## Which of the crystals that contain cobalt reaches the wanted density of states near the Fermi level

Among 15 crystals that contain cobalt, one with a density of states near the Fermi level of 1.11 states/eV per atom (tolerance 0.03 states/eV per atom) is wanted. Candidates are calculated singly with AM05 in Quantum ESPRESSO. All calculations start from structures relaxed with PBEsol. The candidates and their known mean atomic masses are listed here.

| candidate | mean atomic mass (u) |
|---|---|
| FeCo (CsCl type) | 57.4 |
| AlCo2CuO4 (C2/m) | 34.0 |
| CoP (Pnma) | 45.0 |
| ScCo5 (P6/mmm) | 56.6 |
| CoCu3 (Cmmm) | 62.4 |
| CoHSe2 (Cmcm) | 54.5 |
| VCo2Si (Heusler) | 49.2 |
| CoCuSi4 (R-3m) | 39.1 |
| ZrGaCo2 (Heusler) | 69.7 |
| MnCoTeSe (P3m1) | 80.1 |
| CoSi2 (fluorite) | 38.4 |
| CoPt (P4/mmm) | 127.0 |
| Co2PdPt3Si3 (Amm2) | 99.3 |
| BeCo2Si (Heusler) | 38.7 |
| CoCuSi2As2 (R3m) | 54.7 |

The choice of candidate follows a trend seen in earlier results for crystals that contain cobalt: a higher mean atomic mass mostly comes with a higher density of states near the Fermi level. First, CoCuSi2As2 is calculated, giving a density of states near the Fermi level of 0.56 states/eV per atom. The value falls short. MnCoTeSe, with a higher mean atomic mass of 80.1 u, is tried next and gives 0.85 states/eV per atom. The last two results, on a straight line, reach the target at a mean atomic mass of about 102.9 u. We take Co2PdPt3Si3 (99.3 u), the nearest remaining, and get 0.74 states/eV per atom. Contrary to the rule of thumb, Co2PdPt3Si3 moved the result away from the target. The mean atomic mass alone does not decide. Since the value is too low, we choose CoPt, whose mean atomic mass is higher at 127.0 u. The result is 1.11 states/eV per atom. This crystal matches the target of 1.11 states/eV per atom, and the search ends after four runs.